**Maximum zone-centre phonon frequency without LO shift of Ba2HfO4 (I4/mmm) as a function of strain along [001] under uniaxial stress**

The aim is to find the strain along [001] under uniaxial stress at which the maximum zone-centre phonon frequency without LO shift of Ba2HfO4 (I4/mmm) reaches 599.49 cm⁻¹, within 3.00 cm⁻¹. This is determined from PBEsol calculations in VASP. No runs can be made at settings other than -3, -2, -1 and 0 %.

A first run at 0 % yields 544.13 cm⁻¹.

Starting from an extreme setting gave a value that is too low. That leaves settings on one side only, and the next run, with -2 %, gives 577.86 cm⁻¹.

A linear estimate based on the last two runs gives roughly -3.3 %. The next run uses -3 %, nearest to that, and yields 597.39 cm⁻¹.

This run is within the tolerance. No further settings are tried.